For AlInP2 (P-4m2), we seek the strain along [110] under uniaxial stress at which the mean nearest-neighbour distance comes to 2.4381 Å within 0.0004 Å, using PBE calculations in GPAW. Calculations are available only at -1.6, -0.8, 0, +0.8 and +1.6 %, so the answer must be chosen from these settings.

Starting at 0 % gives 2.4423 Å. It is known that stretching a crystal usually moves its atoms apart. The present value is too high, so the search moves to −0.8 % and obtains 2.4401 Å. A straight line through the last two runs reaches the target near −1.53 %. The nearest available setting, −1.6 %, gives 2.4382 Å. With this result inside the tolerance, the search stops.